### Search over pressure for a target density of states at the Fermi level in Mn2AsBr (P3m1)

For Mn2AsBr (P3m1) we set out to find the pressure at which its density of states at the Fermi level reaches 0.660 states/eV per atom, within 0.010 states/eV per atom, by calculation with rVV10 in the unnamed plane-wave code. The set of settings we were able to run comprises 0, 1, 2, 3 and 4 GPa and nothing else.

The first run, at 2 GPa, gave 0.519 states/eV per atom. The result lay too low. To learn which way to move, we ran a second calculation at 1 GPa, giving 0.464 states/eV per atom. A straight line through the last two runs reaches the target at about 4.6 GPa. The nearest available setting is 4 GPa, and the run there gave 0.656 states/eV per atom. The result matches the target of 0.660 states/eV per atom within the tolerance, and with three runs made the search was finished.

The runs discussed in this report are summarised below, arranged in the order in which they were performed.

| pressure (GPa) | DOS at the Fermi level (states/eV per atom) |
|---|---|
| 2 | 0.519 |
| 1 | 0.464 |
| 4 | 0.656 |